The pressure at which Al3Ga3WO12 (R3) reaches a desired lattice parameter c

We look for the pressure that brings the lattice parameter c of Al3Ga3WO12 (R3) to 8.04 Å, within 0.01 Å, using LDA calculations in VASP. We can compute the crystal only at 0, 3, 6 and 9 GPa.

Starting at 0 GPa, we get 8.13 Å. The current value is too high. It is known that pressure usually shortens the lattice parameters, so the search shifts to 3 GPa and finds 8.10 Å.

A linear estimate from the last two results points to about 9.0 GPa. We run the closest setting, 9 GPa, and get 8.04 Å. This result lies close enough to the target of 8.04 Å, and the search ends after three runs.